**A crystal with a wanted minimum optical phonon frequency among crystals of the CdI2 type**

We are given 12 crystals of the CdI2 type and need one with a minimum optical phonon frequency of 222 cm⁻¹, to within 5 cm⁻¹. Candidates are calculated one by one using rev-vdW-DF2 in CP2K. Already available for each candidate is its mean atomic mass, as listed here.

| candidate | mean atomic mass (u) |
|---|---|
| Ta2C | 124.64 |
| TiS2 | 37.33 |
| PdTe2 | 120.54 |
| VS2 | 38.35 |
| BaSn2 | 124.92 |
| BaGe2 | 94.20 |
| HfTe2 | 144.56 |
| Al2Ni | 37.55 |
| NbS2 | 52.34 |
| PtSe2 | 117.67 |
| GeSe2 | 76.86 |
| SnS2 | 60.94 |

Among crystals of the CdI2 type, earlier results show that the minimum optical phonon frequency is mostly lower where the mean atomic mass is higher. This rule guides the search.

To start, we take Ta2C, which gives 126 cm⁻¹.

To bring the value up, the next candidate has a lower mean atomic mass: NbS2 (52.34 u). It returns 219 cm⁻¹.

That result matches the target of 222 cm⁻¹, and the search stops after two runs.